This page records a search for the biaxial strain in the (0001) plane that brings the strain normal to the plane of BiSb3Te6 (R3m) to 0.56 % (tolerance 0.10 %), using PBE+D3(BJ) as implemented in VASP. Results can be obtained at -1, -0.5, +0.5 and +1 %, but not at intermediate or further settings.

The value obtained at -1 %, the starting point, is 1.09 %. The result up to this point is too high. Given that a crystal that is stretched in a plane usually gets thinner across it, the setting -0.5 % is taken next, and it gives 0.54 %. This result is close enough to the target, within the stated tolerance, and the search ends at this point. If the results are interpolated, the exact value of 0.56 % is expected at about -0.518 %.